I want to find, among 11 crystals of four elements, one with a longitudinal speed of sound of 4.2 km/s within 0.2 km/s. Each candidate is calculated separately with PET-OMat-S in UPET. Earlier calculations give the volume per atom of each candidate, as listed below.

```
candidate   structure  volume per atom (Å³)
Al3InBi3As         Cm                 32.21
LaZnAuBi2        P3m1                 30.71
LaFe2BiO6         R-3                 15.41
Zn3HgSe2S2         Cm                 23.49
ScAl2InN4        Ama2                 12.86
TaNbMoC2          R3m                 12.55
AlGa2BiP4          Pm                 23.18
Ti6CrSiC4       P-6m2                 12.09
TiTaCoRu         P4mm                 14.65
TaWMo2P4         Amm2                 14.89
BaSr2Fe3O9      P-3m1                 12.29
```

Among crystals of four elements, a larger volume per atom has mostly gone with a lower longitudinal speed of sound in earlier results, and this guides my choice.

I begin with Ti6CrSiC4 and get a longitudinal speed of sound of 8.5 km/s. Too high. I move to a larger volume per atom and choose LaZnAuBi2 (30.71 Å³), which gives 2.7 km/s. A straight line through the last two results puts the target at a volume per atom of about 25.89 Å³. Of the crystals left, Zn3HgSe2S2 comes nearest (23.49 Å³), and it gives 4.0 km/s. This is the crystal I was looking for, found after three runs.